Finding the pressure at which BP (wurtzite) reaches a set density

I want the pressure at which BP (wurtzite) has a density of 3.088 g/cm³, to within 0.005 g/cm³. The runs are r2SCAN+rVV10 calculations in VASP 6.6.1. Runs are possible at 0, 1.5, 3 and 6 GPa only, so I have to work with those points.

I start at 0 GPa, which gives 2.991 g/cm³. Pressure raises the density. With the current value too low, that points me to 3 GPa, and the run there gives 3.042 g/cm³. A straight line through the last two runs reaches the target at about 5.7 GPa. The nearest available setting is 6 GPa, which gives 3.091 g/cm³. Close enough to 3.088 g/cm³. I stop the search after three runs.